Adjustment of pressure to reach a target lattice parameter c in SiGe (P3m1)

Calculations with Tersoff in LAMMPS are used to find the pressure at which the lattice parameter c of SiGe (P3m1) comes to 9.490 Å, to within 0.005 Å. Calculations are available only at 0, 1, 2 and 3 GPa.

The search begins at 0 GPa, where the result is 9.594 Å. The value obtained so far is too high. Since pressure usually shortens the lattice parameters, the next setting is 2 GPa, which gives 9.522 Å. A linear estimate from the last two runs places the target at about 2.9 GPa. The run is made at 3 GPa, the nearest available setting, and gives 9.489 Å. This satisfies the tolerance. The search therefore ends, having required three runs in total.